**Finding the pressure that gives HgPI2N (Amm2) a target band gap**

The goal is the pressure that brings the band gap of HgPI2N (Amm2) to 1.41 eV, within 0.02 eV. We calculate with HSE06@PBE in GPAW 26.7.0. The calculations start from structures already relaxed with rev-vdW-DF2. The data set contains runs at 0, 1, 2, 3 and 4 GPa only.

At 2 GPa, the first calculation yields 1.61 eV. The result exceeds the target. To learn which way to move, we add a run at 3 GPa and get 1.50 eV. A linear estimate from the last two runs puts the target near 3.8 GPa. We run at 4 GPa, the closest setting available, and obtain 1.41 eV. With 1.41 eV at 4 GPa, the result lies within the tolerance, and the search ends after three runs.